## Screening crystals of four elements for a prescribed transverse speed of sound

Which of 13 crystals of four elements has a transverse speed of sound of 2.072 km/s, within 0.200 km/s? Candidates are calculated one at a time with PET-MAD-S 1.6+D3(BJ) in UPET. For all candidates, the mean atomic mass is known in advance, as listed below.

| candidate | structure | mean atomic mass (u) |
|---|---|---|
| Sc2Al2InN5 | R-3m | 32.9 |
| Be2HgTe2Se | Imm2 | 92.1 |
| TaNb2VO10 | P1 | 41.3 |
| Al6Sb2As3P | Pmm2 | 55.1 |
| Sc3Al4InN8 | R-3m | 29.4 |
| Zr3HfSn4S16 | P2/m | 60.0 |
| AlGaInAs3 | P3m1 | 72.7 |
| Rb2Ca2BrCl5 | Cmmm | 50.8 |
| Zn3Si2GeN6 | P31m | 34.1 |
| ZnHgTeSe | R3m | 118.1 |
| Cd6Te4SeS | C222 | 108.0 |
| BaZnPF | P4/nmm | 63.2 |
| Zn3Be2SeS4 | R3m | 42.1 |

For crystals of four elements, earlier results link the mean atomic mass to the transverse speed of sound. Those with a higher mean atomic mass mostly have a lower transverse speed of sound. The search makes use of this trend.

The first candidate is BaZnPF, with a transverse speed of sound of 2.589 km/s. The value lies above the target. The next choice is Be2HgTe2Se, with a higher mean atomic mass of 92.1 u. It gives 2.151 km/s. This crystal is the one that was sought. Its value matches the target of 2.072 km/s within the tolerance.